Looking through crystals of four elements for a suitable formation energy

There are 14 crystals of four elements to choose from, and the one wanted has a formation energy of -0.63 eV/atom, to within 0.10 eV/atom. Its formation energy is found by calculations with LDA in SIESTA, done for one candidate after another. Earlier calculations give the mean nearest-neighbour distance for every candidate, as shown in the following table.

| candidate | structure | mean nearest-neighbour distance (Å) |
|---|---|---|
| YTaPb2F12 | C222 | 2.096 |
| WMoSi2Ge2 | Amm2 | 2.614 |
| Na3Ga2Tl3N6 | P-6 | 2.051 |
| GaInBiSb | R3m | 2.740 |
| HfTiPb2O6 | I4mm | 2.068 |
| Ge2SnPb3C2 | P3m1 | 2.484 |
| WSiGe2O8 | Cmm2 | 1.847 |
| HfZn4SiO8 | I-4 | 1.819 |
| Zn3CdSe4O12 | P-1 | 1.854 |
| CaCuSeO | Pmmm | 2.252 |
| AlIn3As2P2 | C2 | 2.452 |
| InCo3Au3Sn | Pmm2 | 2.494 |
| Zr3HfS4O4 | Cmmm | 2.215 |
| TaNb2CN2 | P-6m2 | 2.200 |

For crystals of four elements, previous calculations suggest that a larger mean nearest-neighbour distance usually goes together with a higher formation energy. The search made use of this trend.

The search starts with Ge2SnPb3C2, which gives 0.90 eV/atom. This is too high, so the next candidate has a smaller mean nearest-neighbour distance: TaNb2CN2, with 2.200 Å. It gives -1.32 eV/atom. A linear estimate points to a mean nearest-neighbour distance of about 2.288 Å. Among the remaining crystals, CaCuSeO is closest (2.252 Å). For it, -1.16 eV/atom is found. Since the result is below the target, a crystal with a larger mean nearest-neighbour distance is chosen next. This is AlIn3As2P2, whose mean nearest-neighbour distance is 2.452 Å, and it gives -0.29 eV/atom. Since no untried candidate has a mean nearest-neighbour distance between 2.252 Å and 2.452 Å, which is where the results and the search rule place the wanted crystal, the search ends without a result. AlIn3As2P2 came closest, with -0.29 eV/atom.